The task in this exercise is to find the biaxial strain in the (10-10) plane that brings the density of VIr6Re (P-6m2) to 20.56 g/cm³, to within 0.04 g/cm³, using PBE as implemented in VASP. Calculations are available only at the following settings: -1.5, -0.75, 0, +0.75 and +1.5 %.

Starting at 0 %, the calculation yields 20.18 g/cm³. So far the result is too low. We know that stretching a crystal usually lowers its density. Following that, the next run uses -0.75 % and yields 20.39 g/cm³. The linear estimate from the last two runs is about -1.36 %. Taking the nearest setting, -1.5 %, we find 20.59 g/cm³. Here the result meets the target within the tolerance, and the search is complete after three runs.